**AlN (wurtzite): finding the biaxial strain in the (10-10) plane that gives the wanted band gap**

Here we look for a biaxial strain in the (10-10) plane that brings the band gap of AlN (wurtzite) to 5.32 eV. The tolerance is 0.02 eV. The runs use HSE06@PBE in GPAW 26.7.0. Before these calculations, the structures had been relaxed with PBEsol. The calculations can be done at 0, +1, +2 and +3 %. No other settings are available.

Our first setting is +3 %. It gives 5.11 eV.

Since the first setting was at the end of the list and gave a value that is too low, the remaining settings all lie on one side. We take +1 %. The result is 5.44 eV.

Using a straight line through the last two runs, we expect the target near +1.7 %. The closest setting is +2 %, and it gives 5.33 eV.

That falls within the tolerance. We are done after three runs.